Calculations with PBE in Quantum ESPRESSO 7.5 were used to determine at which thickness of a film with (010) faces the band gap of Mg2CdHgTe4 (Cm) came to 1.63 eV, within 0.02 eV. The calculations were restricted to the settings 4.7, 7, 9.3 and 11.7 Å, and no other values were accessible.

The search began at 9.3 Å, which gave 1.57 eV. Too low a value had been obtained, and with only one run the direction was unclear. At 4.7 Å, the second run gave 2.06 eV.

The runs at 4.7 Å and 9.3 Å lay on either side of the target, so 7 Å was tried next. The result was 1.63 eV. The result lay within the tolerance of the target, so the search for 1.63 eV was complete after three runs.